Calculations with rev-vdW-DF2 in VASP are used to find at which pressure the mean nearest-neighbour distance of ZnGa2SiO6 (P-6m2) equals 1.820 Å, within 0.001 Å. Calculations are available only at 0, 2, 4 and 8 GPa.

A first run at 0 GPa yields 1.828 Å. The value found up to this point is too high. Pressure usually brings the atoms closer together, so the search moves to 2 GPa, where the result is 1.824 Å. Drawing a straight line through the last two results puts the target near 4.0 GPa. The run is made at 4 GPa, the nearest available setting, and gives 1.820 Å. The result is within the tolerance, and with that the search is complete after three runs.

For reference, the runs are summarized below in the order in which they were performed.

| pressure (GPa) | mean nearest-neighbour distance (Å) |
|---|---|
| 0 | 1.828 |
| 2 | 1.824 |
| 4 | 1.820 |